For SiC (wurtzite), the biaxial strain in the (0001) plane is varied until the minimum direct gap is 3.933 eV within 0.020 eV. All runs use PBEsol in GPAW. No settings other than -0.8, 0, +0.8 and +1.6 % are available for runs.

At 0 % the result is 3.841 eV.

Too low. With one run the direction is unknown, so a second run is made at -0.8 %: 3.944 eV. This meets the target within the tolerance. The search ends after two runs.